At which pressure does MnHO2 (P2_1/c) reach an effective electron mass of 1.458 mₑ, within 0.009 mₑ? We settle this with r2SCAN calculations done in VASP. The available settings are 0, 4, 8 and 16 GPa, and any answer must come from this list.

A first run at 0 GPa yields 1.560 mₑ. The first run already used the setting at the end of the range, and its value came out too high. Only settings on one side remain, so the next run used 8 GPa, which gave 1.482 mₑ. The direction was right, but the step was too short. At 16 GPa, further along, the result is 1.435 mₑ. No available setting meets the tolerance. The neighbours 8 GPa and 16 GPa bracket the target of 1.458 mₑ, yet both miss it. Of the two, 16 GPa comes closest with 1.435 mₑ, and interpolating linearly between them puts the target near 12.1 GPa.